**Finding the biaxial strain in the (001) plane that sets the mean nearest-neighbour distance of GeSnTeSe (Pmm2)**

The task is to find the biaxial strain in the (001) plane at which GeSnTeSe (Pmm2) has a mean nearest-neighbour distance of 2.8093 Å, within 0.0010 Å. Each trial is an LDA calculation in CP2K. The settings at which a run can be made are -0.75, 0, +0.75 and +1.5 %, and none besides.

At +0.75 % the calculation gives 2.8025 Å. Our value is too low at this stage. Since stretching a crystal usually moves its atoms apart, the next setting to try is +1.5 %, and it gives 2.8088 Å. This lies within the tolerance, so we are finished after two runs.